## Search among crystals that contain arsenic for a target minimum direct gap

Sought is a crystal among 9 crystals that contain arsenic whose minimum direct gap is 5.38 eV (within 0.07 eV). Candidates are calculated one after the other with r2SCAN+D4, using VASP. Already available for all candidates is the mean atomic mass, as listed below.

```
candidate     structure  mean atomic mass (u)
Ga2InAs3         P6_3mc                 79.84
GaAs        zinc blende                 72.32
Al2GaAs2P          Imm2                 50.75
Ga2SbAs           P-4m2                 84.03
AlAsO4              I-4                 27.65
Al4SbAs3           Amm2                 56.81
In2AsP            P-4m2                 83.88
AlGa3SbAs3         Amm2                 72.83
AlGa3As3P          Amm2                 61.49
```

Earlier results for crystals that contain arsenic show that those with a higher mean atomic mass mostly have a smaller minimum direct gap. This was used to guide the choice of candidates. For Al2GaAs2P, the first candidate, a minimum direct gap of 2.07 eV is calculated. The value lies below the target, and a candidate with a lower mean atomic mass is taken: AlAsO4 (27.65 u), which gives 5.35 eV. This crystal matches the target of 5.38 eV within the tolerance and is taken as the result of the search.